Using PBEsol in VASP, I searched for the biaxial strain in the (10-10) plane at which Li2MgPb (P6_3/mmc) has a strain normal to the plane of 1.02 %, within 0.09 %. Runs were only possible at -2.4, -1.2, +1.2 and +2.4 %, so the answer is limited to those points.

A first run at +1.2 % yields -0.42 %. Here the physics helps: a crystal that is stretched in a plane usually gets thinner across it. With the current value too low, the search moves to -2.4 %, giving 1.01 %. That matches 1.02 % within tolerance, so the search is done.